Screening crystals of four elements for a target density

The search covers 13 crystals of four elements for a density of 3.444 g/cm³ ± 0.100 g/cm³. Each candidate is calculated separately with PBE in VASP. Mean atomic mass is already known for each candidate:

| candidate | mean atomic mass (u) |
|---|---|
| ZnIn4GeN6 (Cm) | 57 |
| La2AlFeO6 (Fm-3m) | 46 |
| CaCo2CO (Fmmm) | 37 |
| Ag5PS4Cl2 (Amm2) | 64 |
| Mg4NbAlO8 (I-4) | 25 |
| Rb2Ge2H5Br (P4/mmm) | 40 |
| ZnSnSeC (I2_12_12_1) | 69 |
| AlGaIn2N4 (Aem2) | 48 |
| ZrSnPb2O6 (Fm-3m) | 72 |
| Li2AlAgN2 (Pmn2_1) | 29 |
| Al2Ga5In3As10 (Pm) | 75 |
| Li2MgSb2O7 (I4/mmm) | 33 |
| Ba2LiAgF6 (Fm-3m) | 50 |

For crystals of four elements, earlier results link a higher mean atomic mass to a higher density in most cases. This trend guides which candidate comes next.

ZnSnSeC is calculated first and gives 5.711 g/cm³. The result is above target. Next is Rb2Ge2H5Br, with a lower mean atomic mass of 40 u, giving 3.485 g/cm³. This is close enough to 3.444 g/cm³. The crystal sought has been found after two runs.